Locating the biaxial strain in the (0001) plane at which ZnTe (P6_422) attains a given density

The task is to find the biaxial strain in the (0001) plane that brings the density of ZnTe (P6_422) to 5.98 g/cm³ within 0.01 g/cm³. To this end, calculations were performed with MACE-MPA-0 in MACE. The runs are restricted to 0, +0.75, +1.5 and +2.25 %, and no other settings are available.

The initial run was made at 0 % and produced 6.03 g/cm³.
The value obtained so far is too high. Since stretching a crystal usually lowers its density, the next run was made at +0.75 %, which gives 5.98 g/cm³.
The result is within the tolerance, so no further runs are required.